**Searching crystals of space group P4/mmm that contain tellurium for a target lattice parameter c**

One at a time, 8 crystals of space group P4/mmm that contain tellurium are calculated with AM05 in VASP until one shows a lattice parameter c of 6.35 Å, within 0.02 Å. For every candidate the mean atomic mass is already known, as listed below.

```
candidate   mean atomic mass (u)
SrMgTe2                     91.8
NaBiTe2                    121.8
NaLiSc2Te4                  78.8
Ge2TeSe                     88.0
GeSnTe2                    111.6
Ga2TeS                      74.8
SnPbTeSe                   133.1
InPbTe2                    144.3
```

Among crystals of space group P4/mmm that contain tellurium, a higher mean atomic mass has mostly gone with a larger lattice parameter c in earlier results, and this guides the search. Calculated first, Ga2TeS gives 5.54 Å. Next, because the value is too low, comes InPbTe2, whose mean atomic mass of 144.3 u is higher. Its result is 6.34 Å. Since this is within the tolerance of the target value, this crystal is the one that was looked for, found after two runs.